## Finding the pressure that gives Si3Ge (P2_1/m) the wanted lattice parameter a

For Si3Ge (P2_1/m), we search for the pressure that gives a lattice parameter a of 6.3296 Å, within 0.0060 Å. Each run uses r2SCAN in GPAW 26.7.0. Only 0, 1.5, 3 and 4.5 GPa are available as settings for the runs.

The first run, at 0 GPa, gives 6.4064 Å.

The current value is too high. Physics tells us that pressure usually shortens the lattice parameters. On that basis we pick 3 GPa next and get 6.3432 Å.

We keep going the same way and try 4.5 GPa, which gives 6.3146 Å.

The search ends without a match. The neighbouring settings 3 GPa and 4.5 GPa bracket 6.3296 Å, yet both results miss the tolerance. 3 GPa comes closest at 6.3432 Å, and linear interpolation between the two puts the target at about 3.7 GPa.